A crystal with a chosen ionisation energy among films that contain cadmium

For 12 films that contain cadmium I look for an ionisation energy of 5.8 eV, allowing 0.1 eV. The ionisation energy is calculated in GPAW 26.7.0 with HSE06@PBE, one candidate after another. Before these calculations I relaxed the crystal structures with a different method, PBE. The band gap of each candidate is known from earlier calculations and is listed below.

<table>
<tr><th>candidate</th><th>crystal structure</th><th>film</th><th>band gap (eV)</th></tr>
<tr><td>CdZnS2(11-20)</td><td>R3m</td><td>8.0 Å</td><td>2.934</td></tr>
<tr><td>MgZn3CdHgO6(10-10)</td><td>–</td><td>10 Å, Hg at the surface</td><td>2.577</td></tr>
<tr><td>Cd2P3Cl(001)</td><td>C2/c</td><td>11.3 Å</td><td>0.424</td></tr>
<tr><td>CdTe(11-20)</td><td>wurtzite</td><td>14.0 Å</td><td>1.910</td></tr>
<tr><td>ZnCdTeSe(11-20)</td><td>R3m</td><td>4.4 Å</td><td>2.816</td></tr>
<tr><td>Cd7Te2S5(110)</td><td>–</td><td>15 Å, Te at the surface</td><td>1.328</td></tr>
<tr><td>ZnCdSe2(11-20)</td><td>R3m</td><td>8.4 Å</td><td>2.349</td></tr>
<tr><td>Zn2CdSe2S(010)</td><td>Cm</td><td>6.1 Å</td><td>2.739</td></tr>
<tr><td>CdF2(110)</td><td>fluorite</td><td>3.9 Å</td><td>5.218</td></tr>
<tr><td>MgCdO2(110)</td><td>P4/mmm</td><td>9.2 Å</td><td>1.824</td></tr>
<tr><td>Cd2SeS(110)</td><td>–</td><td>9 Å, S at the surface</td><td>2.071</td></tr>
<tr><td>CdHgS2(11-20)</td><td>P3m1</td><td>8.4 Å</td><td>2.150</td></tr>
</table>

I choose candidates with the help of earlier results for films that contain cadmium: in these, the band gap and the ionisation energy mostly rise together, so a larger band gap points to a higher ionisation energy.

I start with MgZn3CdHgO6(10-10) and obtain 7.3 eV.

To bring the value down I take Cd7Te2S5(110), whose band gap of 1.328 eV is smaller. It yields 5.5 eV.

From the last two results, a straight line points to a band gap of about 1.536 eV. I take MgCdO2(110), whose band gap of 1.824 eV is the closest remaining, and get 5.4 eV.

With MgCdO2(110) the value moved the wrong way, which shows that band gap is not the only factor. I carry on. To bring the value up I take CdHgS2(11-20), whose band gap of 2.150 eV is larger. It yields 6.6 eV.

A straight line through the last two results puts the target at a band gap of about 1.933 eV. Of the candidates left, CdTe(11-20) comes nearest with 1.910 eV, and it gives 5.8 eV.

This crystal meets the target of 5.8 eV, so the search ends here.